Which share of Se replaced by Te brings Cd2SeS (P3m1) to the wanted mean nearest-neighbour distance?

We calculate the mean nearest-neighbour distance of Cd2SeS (P3m1) with PET-OMat-S+D3(BJ) in UPET 0.3.1 at several values of the share of Se replaced by Te, and stop when it reaches 2.5688 Å within 0.0020 Å. At present the workflow accepts just the settings 0, 33.3, 66.7 and 100 %.

Our first run uses 33.3 % and returns 2.5843 Å. Too high so far. To learn which way to go, we add a run at 100 %, which gives 2.6139 Å. That step moves away from the target. We therefore try 0 %, on the other side, and get 2.5690 Å. This falls within the tolerance, which completes the search in three runs.